## Search over share of Al replaced by In for the wanted band gap of AlF3 (ReO3 type)

The question for AlF3 (ReO3 type) is at which share of Al replaced by In its band gap reaches 9.879 eV, within 0.200 eV. We are answering it with HSE06@PBE calculations in GPAW. The crystal structures were relaxed beforehand with PBEsol. We can carry out the calculations at 0, 33.3, 66.7 and 100 %, and at no other settings.

First up is the run at 100 %, which gives 6.053 eV.

A value that is too low from the very end of the range narrows things down to one side. Our next run therefore used 66.7 %, and it returned 6.889 eV.

Right direction, not far enough yet. Going on to 33.3 %, we get 7.877 eV.

We are heading the right way and need to go further, so the next run is at 0 %. It comes out at 9.974 eV.

That result falls inside the tolerance, which completes the search.

An interpolation between the runs puts the setting for exactly 9.879 eV at about 1.5 %.

The runs above are summed up in the table that follows, in the order we ran them.

| share replaced (%) | band gap (eV) |
|---|---|
| 100 | 6.053 |
| 66.7 | 6.889 |
| 33.3 | 7.877 |
| 0 | 9.974 |